### Selection from films that contain gallium by electron affinity

Calculations with PBEsol in Quantum ESPRESSO are performed on one candidate at a time to find which of 15 films that contain gallium has an electron affinity of 3.745 eV, within 0.060 eV.

The following table lists the candidates together with their band gap, taken from earlier calculations.

```
candidate           crystal structure    film  band gap (eV)
GaBSb2(11-20)                     R3m   4.0 Å            0.9
Al2Ga2P3Cl3(100)                   C2  10.2 Å            1.3
AlGaInP3(010)                    Imm2   7.9 Å            1.1
GaAs(110)                 zinc blende   4.0 Å            1.5
AlGa2P3(100)                       C2   5.8 Å            0.4
Ga3As2P(100)                   Pmn2_1   7.9 Å            1.0
Li3Al2GaO6(010)                  C2/m   8.5 Å            3.4
GaCuS2(11-20)                    P3m1   3.7 Å            2.0
GaInO3(001)                      C2/m   5.9 Å            0.8
CaLiGaAs2(11-20)                 P3m1   8.3 Å            0.6
GaInSbN(11-20)                   P3m1   7.8 Å            0.2
GaAl3N4(010)                       Cm   4.7 Å            1.8
Al3Ga2Sb4As(11-20)                R3m   4.3 Å            1.3
GaIn2As2N(100)                   Imm2   7.7 Å            0.8
GaAgO2(110)                     I-42d   3.6 Å            1.8
```

Earlier results indicate that, within films that contain gallium, the electron affinity mostly falls as the band gap rises: those with a larger band gap have a smaller electron affinity. The search was directed on this basis. The first crystal examined is Ga3As2P(100), and its electron affinity is 4.100 eV. The value is too high, and Al2Ga2P3Cl3(100), having a larger band gap of 1.3 eV, is therefore examined. It gives 4.229 eV. The value for Al2Ga2P3Cl3(100) does not follow the rule of thumb and lies further from the target. Other factors besides the band gap must therefore play a role, and the search goes on. To lower the result, a crystal with a larger band gap is selected: GaAl3N4(010) (1.8 eV). Its calculation yields 3.648 eV. The value is too low, and GaAs(110), having a smaller band gap of 1.5 eV, is therefore examined. It gives 3.738 eV. The target of 3.745 eV is reached within the tolerance, and the search was completed after four runs with this crystal.